Screening crystals that contain zirconium by formation energy

Among 12 crystals that contain zirconium, we look for a formation energy of -0.4714 eV/atom within 0.1000 eV/atom, computing each candidate with PBEsol in VASP.

For each candidate, the volume per atom is known from earlier calculations. The table lists these values.

```
candidate	structure	volume per atom (Å³)
ZrHfNbAlO8	I-4	10.43
Zr2HfSiO8	I-4	10.55
ZrCoMoSi2	I-4m2	14.87
Zr3Si3P8	P-6	18.72
ZrTa3WC5	Cm	11.10
BaZrNbPbO6	Pmmm	13.93
ZrTiO4	Cmmm	11.53
CaZrO3	cubic perovskite	13.79
Zr3CN	R-3	14.59
ZrHfS4	P4/mmm	19.54
ZrHf2GeS8	R3m	18.40
BaZrAl2O6	P2_1/m	13.86
```

The choice follows a trend seen in earlier results for crystals that contain zirconium. Those with a larger volume per atom mostly also have a higher formation energy.

For Zr3CN, the first candidate, we obtain a formation energy of -1.1495 eV/atom. Too low. Next comes ZrCoMoSi2, with a larger volume per atom of 14.87 Å³. We obtain -0.4940 eV/atom. With its value inside the tolerance around the target of -0.4714 eV/atom, this crystal completes the search after two runs.